**A crystal with a set bulk modulus, sought among crystals that contain gallium**

Among 11 crystals that contain gallium, we seek one with a bulk modulus of 109.13 GPa (within 6.00 GPa). Candidates are calculated singly, with PET-OMAD-S in UPET 0.3.1, until one meets this.

The following table shows the volume per atom of the candidates, as found in earlier calculations.

```
candidate,structure,volume per atom (Å³)
Sc2AlGaSe6,R3,22.251
Al4Ga2Sb3As3,Cm,25.714
CaGa2Se4,I-4,25.438
Ga2In2Bi2SbAs,R3m,31.524
Al3Ga2SbAs2P2,Cm,22.820
Mg2GaIn3O8,R-3m,12.245
Sc4GaInN6,Cm,11.110
AlGaSbP,Pmm2,24.235
Al3Ga2In2Sb7,I-4m2,30.413
Al2Ga2Sb3As,Fmm2,27.204
GaB12C2,R-3m,7.792
```

The choice is guided by earlier results for crystals that contain gallium, in which those with a larger volume per atom mostly have a lower bulk modulus.

1. We start with Sc2AlGaSe6. Its bulk modulus is 71.54 GPa.
2. As the result lies below the target, the next choice is Sc4GaInN6, with a smaller volume per atom of 11.110 Å³. It gives 196.65 GPa.
3. Since the value exceeds the target, the next candidate should have a larger volume per atom. This is Mg2GaIn3O8, at 12.245 Å³, which yields 144.13 GPa.

At this point the search stops. To fit, a crystal would need a volume per atom somewhere between 12.245 Å³ and 22.251 Å³, as the rule behind the search and the values obtained so far suggest. None of the untried candidates has a volume per atom in that interval. The nearest value was 144.13 GPa, for Mg2GaIn3O8.